Finding the biaxial strain in the (11-20) plane that gives MgZnCdO3 (P3m1) a target volume per atom

Calculations with LDA in CP2K 2026.2 are used to find out at which biaxial strain in the (11-20) plane the volume per atom of MgZnCdO3 (P3m1) equals 10.595 Å³, to within 0.020 Å³. Runs are available only at the following settings: -2, -1, 0, +1 and +2 %.

At 0 %, the first calculation gives 10.470 Å³.

A result that is too low can be corrected with a known relation, namely that stretching a crystal usually gives it more volume. Following it, the search continues at +2 %, which gives 10.710 Å³.

The last two results define a straight line that reaches the target at about +1.0 %. Since the closest setting available is +1 %, the next run uses it and gives 10.589 Å³.

The target of 10.595 Å³ is reached at +1 %, where the result is 10.589 Å³.